The question is which of 12 crystals that contain cobalt has a density of states near the Fermi level of 0.32 states/eV per atom, within 0.03 states/eV per atom. I calculated candidates one at a time using PW91 in SIESTA 5.4.2. Structure relaxation was done earlier with PBEsol, and I kept those structures here. Known mean atomic mass of the candidates:

```
candidate	structure	mean atomic mass (u)
TiAlCoCu	P4mm	49.33
Fe3CoB4	Pm	33.71
TiCoAg2	P4mm	80.64
Co5Re3	Pmm2	106.66
Fe2CoNi4Pt	Pmmm	75.06
TaAlCoCu	P4mm	82.60
TaCo2Cu	P3m1	90.59
Co2MoB4	Immm	36.72
Fe2CoPt	Pmmm	91.43
Fe2CoNi	Pmmm	57.33
Fe3Co	P4/mmm	56.62
Na2CoNiO4	P-3m1	28.45
```

For crystals that contain cobalt, earlier results point to a pattern: a higher mean atomic mass usually comes with a higher density of states near the Fermi level. That is what I went by here.

The search starts at TiCoAg2, whose density of states near the Fermi level is 0.65 states/eV per atom.

That is too high, so next is a crystal with a lower mean atomic mass: TiAlCoCu, with 49.33 u. It gives 0.68 states/eV per atom.

For TiAlCoCu the value went the wrong way despite its mean atomic mass. The rule of thumb does not hold every time, and I carried on. Since the result is above the target, I picked Na2CoNiO4, with a lower mean atomic mass of 28.45 u. Its result is 0.34 states/eV per atom.

This crystal is the match, and the search is finished after three runs.